You wanted to know at which biaxial strain in the (001) plane Mg3BN3 (P4/mmm) has an in-plane stress of −2.00 GPa, to within 0.40 GPa. I ran MACE-MPA-0 in MACE at several settings to find out. Runs are possible at -2, -1, +1 and +2 % and at no setting in between.

The first run, at +1 %, gave 1.92 GPa.

With the current value too high, and given that more stretching needs more tensile stress, the sensible next step was −1 %. It produced −2.06 GPa. Since that falls inside the tolerance, no further runs were needed. In total it took two runs.